We want to find the strain along [100] under uniaxial stress at which ZrHf2TiN4 (C2/m) has a mean nearest-neighbour distance of 2.2043 Å, allowing 0.0005 Å either way. Each run is a calculation with PBEsol in GPAW 26.7.0. Runs are available at -2, -1, 0, +1 and +2 % and at no other settings.

Starting at -2 %, the calculation returns 2.1990 Å.

The result is too low, and stretching a crystal usually moves its atoms apart. Following that, we choose -1 % for the next run and obtain 2.2015 Å.

From a linear estimate through the last two runs we get about +0.1 %, so we run at the nearest available setting, 0 %. It gives 2.2040 Å.

That result is close enough to 2.2043 Å, and we can stop.